The task is to pick out, from 10 crystals that contain bismuth, a crystal whose band gap is 1.655 eV within 0.060 eV. Candidates are run one after another with optB88-vdW in VASP 6.6.1. Geometries: taken from a prior relaxation with PBE+D3(BJ).

Candidates with their known mean atomic mass:

```
candidate,structure,mean atomic mass (u)
Bi3As3Te4Se2,P3m1,126.7
AgBiCl4,C2/m,76.4
Ta3Bi3Te4Se2,P3m1,153.2
BiTe,P-3m1,168.3
BiIO,P4/nmm,117.3
BiSbTe,P3m1,152.8
TaBiSe4,Cm,117.6
Bi4AsTe4Cl,C2/m,145.7
Bi2Te3,R-3m,160.2
Bi2S2O,P4/nmm,99.6
```

Within crystals that contain bismuth, earlier results suggest that a higher mean atomic mass mostly means a smaller band gap. Candidates picked with that in mind.

Started with BiIO. Its band gap comes out at 1.569 eV.

Result below target. Next candidate Bi2S2O, whose mean atomic mass of 99.6 u is lower. It gives 0.912 eV.

The result for Bi2S2O moved away from the target, against the rule of thumb, so mean atomic mass is not all that counts. Carrying on. Since the last result is too low, tried AgBiCl4 (a lower mean atomic mass, 76.4 u) and got 1.625 eV.

Target reached: AgBiCl4 gives 1.625 eV. Done in three runs.